At which strain along [0001] under uniaxial stress does the band gap of SnSe2 (CdI2 type) reach 0.26 eV, to within 0.01 eV? Calculations with PBE+D3(BJ) in GPAW are used to find out. A run may be requested at -2.25, -1.5, -0.75 and 0 %, but not at any other setting.

Starting at 0 %, we obtain 0.35 eV. With the first setting already at the limit of the range and its result too high, every remaining candidate lies on one side. Next in line is -0.75 %, with a result of 0.30 eV. Drawing a straight line through the last two results, we expect the target at about -1.35 %. The nearest setting we can use is -1.5 %. It gives 0.26 eV. This is within the tolerance of the target, and the search is complete.